The aim is to find which of 12 films with (110) faces has an ionisation energy of 7.9 eV, to within 0.1 eV. The ionisation energy is calculated for one candidate at a time with PBEsol in GPAW. The crystal structures were relaxed beforehand with PBE, a different method from the one used for the values here.

The candidates and their band gap, as obtained in earlier calculations, are tabulated below.

| candidate | crystal structure | film | band gap (eV) |
|---|---|---|---|
| In2SbAs(110) | – | 9 Å, As at the surface | 0.6 |
| Pb3SeS2(110) | I4/mmm | 9.1 Å | 0.8 |
| ZnTe(110) | zinc blende | 13.1 Å | 1.5 |
| In2BiSb(110) | – | 9 Å, Bi at the surface | 0.5 |
| InP(110) | zinc blende | 10.5 Å | 1.0 |
| GaP(110) | – | 12 Å, P at the surface | 1.1 |
| CsRbPtCl6(110) | F-43m | 7.4 Å | 2.1 |
| HfSiO4(110) | I4_1/amd | 11.7 Å | 4.4 |
| MgSe(110) | rock salt | 7.8 Å | 1.2 |
| In2Ge2O7(110) | C2/m | 16.0 Å | 1.4 |
| SiC(110) | zinc blende | 13.9 Å, H-capped | 1.6 |
| BaTe(110) | rock salt | 17.5 Å | 1.3 |

Earlier results for films with (110) faces show that those with a larger band gap mostly have a higher ionisation energy, and this guides the choice of candidates. Pb3SeS2(110) is taken first, and its ionisation energy is 4.5 eV. With the value below the target, a candidate with a larger band gap is needed, and HfSiO4(110) (4.4 eV) gives 7.9 eV. This crystal is therefore the one being looked for.